The aim is to find which of 11 crystals of three elements has a minimum direct gap of 0.65 eV, within 0.10 eV. The minimum direct gap is calculated with optB86b-vdW in VASP, one candidate at a time.

The formation energy of each candidate is already known from earlier calculations and is listed in the table below.

\begin{tabular}{lrr}
\hline
candidate & structure & formation energy (eV/atom) \\
\hline
Ca2ZnO3 & P-6m2 & -2.51 \\
AlAuTe2 & I-42d & -0.23 \\
Ge2N2O & Cmc2\_1 & -0.66 \\
SiSn3C4 & P-43m & 0.53 \\
PtSeS & P3m1 & -0.42 \\
TiSiC2 & P3m1 & -0.18 \\
ZrSiO4 & R-3m & -2.65 \\
SrMg2O3 & Immm & -2.92 \\
TaVS5 & P2\_1/m & -0.71 \\
YAlO3 & cubic perovskite & -3.51 \\
ScInN2 & R-3m & -0.98 \\
\hline
\end{tabular}

The search is guided by a trend seen in earlier results for crystals of three elements, where a higher formation energy mostly comes with a smaller minimum direct gap.

1. Starting with TaVS5, we obtain 0.82 eV.
2. To bring the value down toward the target, we move to a higher formation energy with PtSeS, whose formation energy is -0.42 eV/atom. Its result is 0.71 eV.

That value is close enough to the target of 0.65 eV, so this crystal is the one sought.